At which pressure does the lattice parameter c of B6AsN5 (Cm) reach 6.465 Å, within 0.005 Å? GFN1-xTB calculations in tblite answer this. The entries for this crystal cover 0, 4, 8 and 12 GPa and no other settings.

The first run, at 0 GPa, gives 6.529 Å. So far the value is too high. It is known that pressure usually shortens the lattice parameters. Accordingly 8 GPa is tried next and yields 6.465 Å. This satisfies the tolerance. No more settings are tried.